Biaxial strain in the (001) plane and the volume per atom of SrHfBi2Sb4 (P4/mmm)

The target was a volume per atom of 27.769 Å³, within 0.030 Å³, for SrHfBi2Sb4 (P4/mmm), to be reached by choosing the biaxial strain in the (001) plane. The calculations were done with PBEsol in VASP. Only 0, +1, +2 and +3 % were available as settings for the runs.

The starting point was 0 %, where the value came out as 27.168 Å³. The value so far was too low. Since stretching a crystal usually gives it more volume, the next run used +2 %, which gave 27.491 Å³.

A straight line through the last two runs reached the target at about +3.7 %. The nearest available setting was +3 %, which gave 27.753 Å³. The result matched the target of 27.769 Å³ within the tolerance, and no further runs were made.